We want the strain along [0001] under uniaxial stress that brings the c-axis product of resistivity and mean free path of ReB2 (P6_3/mmc) to 6.19 ×10⁻¹⁶ Ω m², give or take 0.01 ×10⁻¹⁶ Ω m². Calculations with PBEsol, run in the unnamed code, are used to find it. The set-up allows -1, -0.5, 0, +0.5 and +1 % only, so any answer has to come from one of these.

We begin at 0 %, which gives 6.24 ×10⁻¹⁶ Ω m². That is too high, and one run does not show which way to go, so a second run is made at +0.5 %. It gives 6.19 ×10⁻¹⁶ Ω m². Inside the tolerance, so no further runs are needed. Two runs in all.